### Searching crystals that contain oxygen for a target longitudinal speed of sound

Which of 16 crystals that contain oxygen has a longitudinal speed of sound of 8.096 km/s, within 0.200 km/s? We calculate the longitudinal speed of sound for one candidate at a time, with PET-MAD-S 1.6 in UPET 0.3.1. Here is the volume per atom of each candidate, as known from earlier calculations.

```
candidate         volume per atom (Å³)
Cu2PdO4 (I4_1/a)                10.305
HfNbO4 (Pc)                     11.210
ZrHfGe2O8 (I-4)                 10.387
ZnO (wurtzite)                  11.802
BaO (rock salt)                 21.264
NbInS2O2 (Cmmm)                 16.527
TiNbO4 (Pmn2_1)                 11.080
SO3 (R-3c)                       7.631
Li8TiO6 (P6_3cm)                 9.411
TaNbW2S5O3 (Cm)                 15.973
AlAgW2O8 (C2/c)                 11.203
Zn4SO7 (F-43m)                  11.459
W2S3O3 (C2/m)                   20.773
OsO3 (ReO3 type)                12.990
ZnSiO3 (R3c)                     8.391
HfCu2WO6 (R-3)                  11.113
```

The choice follows a trend from earlier results for crystals that contain oxygen: a larger volume per atom mostly comes with a lower longitudinal speed of sound.

First we calculate TaNbW2S5O3. We get 5.937 km/s. The result lies below the target. The next candidate needs a smaller volume per atom. We take TiNbO4 (11.080 Å³) and get 8.119 km/s. This is the crystal we are looking for, so the search ends.